The linear thermal expansion coefficient at 300 K of crystals of the WC type: selecting a candidate with a desired value

Among 8 crystals of the WC type, a crystal is sought with a linear thermal expansion coefficient at 300 K of 6.61 ×10⁻⁶/K, within a tolerance of 0.40 ×10⁻⁶/K. The linear thermal expansion coefficient at 300 K of each candidate is calculated in turn with PBEsol, using VASP.

The table below lists the Debye temperature of each candidate, taken from earlier calculations.

\begin{tabular}{lr}
\hline
candidate & elastic Debye temperature (K) \\
\hline
NbN & 784.52 \\
HfS & 405.17 \\
NbAs & 465.06 \\
NbP & 562.22 \\
LiPd & 329.88 \\
LiIr & 326.24 \\
LiMg & 330.59 \\
WP & 476.13 \\
\hline
\end{tabular}

Among crystals of the WC type, a higher Debye temperature has in earlier results mostly gone together with a smaller linear thermal expansion coefficient at 300 K. The search draws on this tendency. For LiPd, the first candidate, the calculation yields 14.72 ×10⁻⁶/K. The result lies above the target. A candidate with a higher Debye temperature is therefore selected, namely WP, at 476.13 K, and its calculation yields 5.02 ×10⁻⁶/K. On a linear estimate, the target should be met at a Debye temperature near 452.16 K. NbAs, with a Debye temperature of 465.06 K, is the nearest of the remaining crystals and gives 6.23 ×10⁻⁶/K. This identifies the crystal sought, and the search concludes after three runs.